Among 11 crystals of two elements, a crystal is sought whose minimum direct gap is 7.007 eV ± 0.300 eV. Candidates are calculated one by one with HSE06@PBE in GPAW. Structures: relaxed with LDA prior to these calculations.

For every candidate the mean atomic mass is available in advance:

| candidate | structure | mean atomic mass (u) |
|---|---|---|
| SiGe | Pmma | 50 |
| RuSi | P2_13 | 65 |
| AlN | NiAs type | 20 |
| SnO2 | Pbcn | 50 |
| Ta2O5 | Pbam | 63 |
| HfO2 | P2_1/c | 70 |
| SiO2 | P6_222 | 20 |
| PbS | rock salt | 120 |
| AlAs | zinc blende | 51 |
| SiO2 | P6_422 | 20 |
| SiC | wurtzite | 20 |

Among crystals of two elements, a higher mean atomic mass has in earlier results mostly gone with a smaller minimum direct gap. The choice of candidates follows this rule.

SiGe is calculated first. Its minimum direct gap is 1.136 eV.

The value is below the target, which calls for a lower mean atomic mass. AlN, at 20 u, gives 6.839 eV.

With this result the crystal matches the target of 7.007 eV within the tolerance, and the search stops.